# Identification among crystals of three elements of a crystal with a given effective hole mass

The aim is to identify, among 9 crystals of three elements, one whose effective hole mass equals 1.45 mₑ within 0.08 mₑ. Each candidate is calculated separately in GPAW using LDA. The structural parameters on which these values rest were obtained in an earlier relaxation with r2SCAN.

The table below shows the band gap of each candidate, as obtained in earlier calculations.

| candidate | band gap (eV) |
|---|---|
| Y2CdS4 (spinel) | 0.90 |
| In2CdSe4 (P-42m) | 0.74 |
| GaBP2 (R3m) | 0.40 |
| CaCO3 (R-3c) | 4.91 |
| GeC3O8 (C2) | 4.28 |
| Al2TeS2 (I4_1md) | 2.58 |
| CsMnI3 (P6_3/mmc) | 1.52 |
| RbKTe3 (Cmc2_1) | 0.55 |
| CdPbS2 (P-4m2) | 0.93 |

Earlier results for crystals of three elements show that those with a larger band gap mostly have a larger effective hole mass. This trend guides the choice of the next candidate.

1. Calculated first, In2CdSe4 gives an effective hole mass of 0.72 mₑ.
2. With the value too low, CsMnI3 is chosen next for its larger band gap of 1.52 eV. The calculation returns 2.37 mₑ.
3. A straight line through the last two results puts the target at a band gap of about 1.09 eV. Among the remaining candidates, CdPbS2 comes nearest, with 0.93 eV, and it gives 0.80 mₑ.

After three runs, the search is closed without a result. The rule used to select candidates, taken together with the values already computed, places the required band gap between 0.93 eV and 1.52 eV. No untried candidate lies in this range. Of the crystals examined, CdPbS2 came nearest, with 0.80 mₑ.